**Adjusting the pressure to obtain a chosen volume per atom for Zn4GaCdOs2 (R-3m)**

This part of the report searches for the pressure that gives Zn4GaCdOs2 (R-3m) a volume per atom of 13.13 Å³, within 0.06 Å³, based on calculations with PET-OMAD-S in UPET. Only the settings 0, 4, 8 and 16 GPa were available for the runs.

The first run, at 0 GPa, gives 14.29 Å³.

It is known that pressure lowers the volume per atom. As the current value was too high, this pointed towards 8 GPa, and that run returned 13.64 Å³.

A straight line through the last two runs reaches the target at about 14.3 GPa, so the next run was made at the nearest available setting, 16 GPa, which gives 13.13 Å³.

That is within the tolerance, so this run concluded the search.